The following question is considered: at which pressure is a lattice parameter b of 3.0678 Å obtained for AlInCu2O4 (P2/m), within 0.0020 Å? It is answered by calculations with MACE-MPA-0 in MACE. The settings open to calculation are restricted to 0, 1.5, 3 and 4.5 GPa.

A value of 3.1153 Å results from the first run, at 0 GPa. Because the current result is too high and pressure usually shortens the lattice parameters, the search proceeds to 1.5 GPa. The value found there is 3.0991 Å. From a straight line through the two most recent results, the target is expected at about 4.4 GPa. At 4.5 GPa, the closest setting available, 3.0689 Å is obtained. The tolerance is thereby met, and no further runs are needed.